# Matching a prescribed change in volume per atom within a set of point defects in crystals that contain sulfur

Aim: a crystal among 11 point defects in crystals that contain sulfur with a change in volume per atom of 2.46 %, within 0.10 %. Method: PET-OMat-S+D3(BJ) in UPET, one candidate at a time.

The table below lists the distance to the site's neighbours of each candidate, taken from earlier calculations.

| candidate | crystal structure | defect | mean distance to neighbours (Å) |
|---|---|---|---|
| Mo4TeSeS6 | Pm | Bi-doped, cell of 24 atoms | 2.85 |
| Cu2ZnSnS4 | I-4 | Se-doped, cell of 40 atoms | 2.47 |
| In2SeS | P-6m2 | 12.5% Sb | 2.78 |
| W4Te3S5 | P3m1 | Mo-doped, cell of 36 atoms | 2.43 |
| ZrHfTiS6 | P3m1 | Se-doped, cell of 36 atoms | 2.58 |
| WMo3TeS7 | P3m1 | Sc-doped, cell of 36 atoms | 2.66 |
| Ga4Te2SeS | P3m1 | Ge-doped, cell of 32 atoms | 2.50 |
| W4Se3S5 | P3m1 | N-doped, cell of 36 atoms | 2.04 |
| TaCu3S4 | P-43m | Br-doped, cell of 32 atoms | 2.62 |
| Hf3TiSe3S5 | P3m1 | Bi-doped, cell of 48 atoms | 2.74 |
| MoSeS | P-3m1 | Cl-doped, cell of 24 atoms | 2.47 |

Earlier results for point defects in crystals that contain sulfur show that those with a larger distance to the site's neighbours mostly have a larger change in volume per atom. I use this to guide the choice of the next candidate.

Run 1: N-doped W4Se3S5, with a change in volume per atom of -0.83 %.

Since the result falls short of the target, I choose Bi-doped Hf3TiSe3S5, with a larger distance to the site's neighbours of 2.74 Å. It yields 2.51 %.

The result is close enough to 2.46 %, so this crystal is my answer.